At which share of Ga replaced by Al does the Young's modulus of GaP (zinc blende) reach 123.2 GPa, to within 0.7 GPa? Calculations with PBEsol in VASP can answer that. The search is confined to 0, 25, 50, 75 and 100 %, as these are the only settings at which runs can be made.

To begin with, a calculation at 0 % yields 131.9 GPa. With the first run at a limit of the range and its value too high, the remaining candidates all lie on one side. Trying 25 % next gives 127.6 GPa. Going by a straight line through the last two runs, the target should be near 51 %. The nearest setting, 50 %, produces 123.7 GPa. This lands close enough to the target of 123.2 GPa, and the search stops there.